The aim is a crystal with a transverse speed of sound of 6.40 km/s, within 0.20 km/s, chosen from 11 crystals of three elements. Candidates are calculated one by one with PET-MAD-S 1.6+D3(BJ) in UPET.

The following table gives the mean atomic mass of the candidates, which is known beforehand.

```
candidate  structure  mean atomic mass (u)
KSbS2           R-3m                  56.2
GaInAs2          R3m                  83.6
Al5As3P2       I-4m2                  42.2
ScInS2          R-3m                  56.0
Sc5Al3N8        Cmm2                  26.1
Hg4TeSe3       P-43m                 145.9
Sc4GaN5       I4/mmm                  32.0
AlCuTe2         P3m1                  86.4
ScInN2          C2/m                  46.9
Sc2AlN3        P-3m1                  26.5
GaRu2P          P2_1                  75.7
```

Among crystals of three elements, a higher mean atomic mass has mostly gone with a lower transverse speed of sound in earlier results, so I let that steer the search.

I start with Hg4TeSe3, whose transverse speed of sound comes out at 1.22 km/s.

Too low, then. I move to Al5As3P2, whose mean atomic mass is lower at 42.2 u, and get 3.65 km/s.

The value falls short, so I look for a lower mean atomic mass and pick Sc5Al3N8, at 26.1 u. Its result is 6.42 km/s.

That is within the tolerance, so this is the crystal I was looking for.